We look for the biaxial strain in the (001) plane that gives InAs (zinc blende) a density of 5.69 g/cm³, to within 0.01 g/cm³. Each run is a PBEsol calculation in GPAW. We may pick from -4.5, -3, -1.5 and 0 %. No other setting can be run.

We start at 0 %. The result is 5.61 g/cm³. We know that stretching a crystal usually lowers its density. The current value is too low. This points to −1.5 % as the next setting. The result is 5.69 g/cm³. The result matches 5.69 g/cm³ within the tolerance. We stop here.